# Identifying a candidate with the required Fermi velocity among crystals of two elements

This section searches 15 crystals of two elements for one with a Fermi velocity of 9.1 ×10⁵ m/s within 0.2 ×10⁵ m/s. Each candidate's Fermi velocity is calculated in turn with PBEsol, using GPAW. The geometries used here are not relaxed with the same method as the properties. They come from an earlier relaxation with PBE+D3(BJ).

The candidates, with their previously known mean atomic masses, are these:

```
candidate          mean atomic mass (u)
GeSe2 (CdI2 type)                  76.9
NbSe2 (R3m)                        83.6
PtSb2 (I4/mmm)                    146.2
TiTe2 (CdI2 type)                 101.0
VS2 (CdI2 type)                    38.4
RuS2 (CdI2 type)                   55.1
HfTe2 (CdI2 type)                 144.6
NbS2 (CdI2 type)                   52.3
TaSe2 (R3m)                       113.0
PtAs2 (I4/mmm)                    115.0
PtPb2 (I4/mmm)                    203.2
PtTe2 (CdI2 type)                 150.1
NbS2 (R3m)                         52.3
RhTe2 (CdI2 type)                 119.4
PdBi2 (I4/mmm)                    174.8
```

Among crystals of two elements, a higher mean atomic mass has mostly gone with a higher Fermi velocity in earlier results. This trend is used to choose which candidate to try.

Starting with TiTe2 gives a Fermi velocity of 4.6 ×10⁵ m/s. The result lies below the target. The next choice, PdBi2, has a higher mean atomic mass of 174.8 u and gives 9.0 ×10⁵ m/s. This crystal is therefore the one being looked for.